# Finding a chosen band gap among films that contain mercury

Among 11 films that contain mercury, one is wanted with a band gap of 1.031 eV, give or take 0.090 eV. The band gap comes from PBEsol calculations in VASP, run for one candidate at a time. From earlier calculations, the candidates have the following values of mean nearest-neighbour distance.

| candidate | crystal structure | film | mean nearest-neighbour distance (Å) |
|---|---|---|---|
| BaSrHgAs2(11-20) | P3m1 | 9.2 Å | 2.84 |
| HgCdTe2(110) | Pmc2_1 | 4.0 Å | 2.75 |
| ZnHgSeS(11-20) | P3m1 | 4.1 Å | 2.33 |
| HgSe(110) | zinc blende | 6.6 Å | 2.61 |
| Zn3Hg2Te5(100) | I-4m2 | 6.6 Å | 2.65 |
| Rb3AuHg2S3(100) | – | 10 Å, Hg at the surface | 2.79 |
| La3Ga4Hg2(11-20) | – | 8 Å, Ga at the surface | 3.00 |
| CdHgS2(10-10) | P6_3mc | 3.6 Å | 2.45 |
| Mg2ZnHgSe4(010) | Cm | 4.2 Å | 2.45 |
| Zn3HgS4(11-20) | P3m1 | 3.9 Å | 2.27 |
| HgPb3Te3Se(010) | Amm2 | 6.1 Å | 2.82 |

The choice here is guided by earlier results for films that contain mercury, where a larger mean nearest-neighbour distance has mostly come with a smaller band gap. A first calculation for Mg2ZnHgSe4(010) yields a band gap of 2.338 eV. Too high. Moving to a larger mean nearest-neighbour distance, the next choice is Rb3AuHg2S3(100) (2.79 Å), which yields 0.000 eV. A straight line through the last two results puts the target at a mean nearest-neighbour distance of about 2.64 Å. Of the candidates left, Zn3Hg2Te5(100) comes nearest, at 2.65 Å, and gives 0.972 eV. This is the crystal that was being looked for, so the search ends here.